At what biaxial strain in the (0001) plane does the strain normal to the plane of Y3InN4 (R-3m) reach 0.7 %, within 0.1 %? Calculations with PET-OMat-S+D3(BJ) in UPET were used to find out. Calculations are available only at the following settings: -2.4, -1.2, +1.2 and +2.4 %.

The search begins at +1.2 %, which gives -0.7 %. The value so far is too low. Since a crystal that is stretched in a plane usually gets thinner across it, the next setting to try is -1.2 %, which gives 0.7 %. That is close enough to the target of 0.7 %, and the search ends.